Calculations with MS2 in VASP were run on 13 crystals that contain aluminium, one at a time, to find one whose effective hole mass reached 1.58 mₑ within 0.05 mₑ.

The table below records the minimum direct gap of the candidates, taken from earlier calculations.

\begin{tabular}{lrr}
\hline
candidate & structure & minimum direct gap (eV) \\
\hline
Al3Ga2Sb4As & Imm2 & 0.87 \\
AlN & wurtzite & 4.65 \\
AlSb & wurtzite & 1.44 \\
YAlO3 & cubic perovskite & 3.84 \\
LuYAl2O6 & R32 & 5.69 \\
TaAlPb2O6 & P4/mmm & 1.50 \\
ScAlP2 & P3m1 & 2.12 \\
Al2BSb2As & P3m1 & 0.42 \\
ScAl2In2N5 & R3m & 1.23 \\
Sc2AlGaO6 & R3 & 4.91 \\
Y2AlInN4 & I-4m2 & 1.97 \\
Sc3AlGaN5 & Cm & 1.79 \\
Sc3AlInN5 & Cm & 1.81 \\
\hline
\end{tabular}

Among crystals that contain aluminium, a larger minimum direct gap had mostly gone with a larger effective hole mass in earlier results. The search was steered by this.

1. The first crystal calculated was TaAlPb2O6, with a result of 0.45 mₑ.
2. To bring the value up toward the target, a larger minimum direct gap was tried: Sc2AlGaO6, at 4.91 eV, which gave 1.56 mₑ.

The value fell within the tolerance, so the search ended with this crystal.